Finding the biaxial strain in the (001) plane at which Ba2GeSnO6 (P4/mmm) reaches a target volume per atom

To determine at which biaxial strain in the (001) plane the volume per atom of Ba2GeSnO6 (P4/mmm) comes to 13.856 Å³ (within 0.030 Å³), we performed a series of MACE-MPA-0 calculations with MACE 0.3.16. Runs can be carried out only at -1.2, 0, +1.2 and +2.4 %, with no intermediate settings.

The first run, at 0 %, gives 13.640 Å³. It is known that stretching a crystal usually gives it more volume. As the value reached so far is too low, the search moves to the side this points to, where +1.2 % gives 13.857 Å³. Since this is within the tolerance, the search is complete after two runs. Interpolated between the runs, the setting giving precisely 13.856 Å³ lies at about +1.19 %.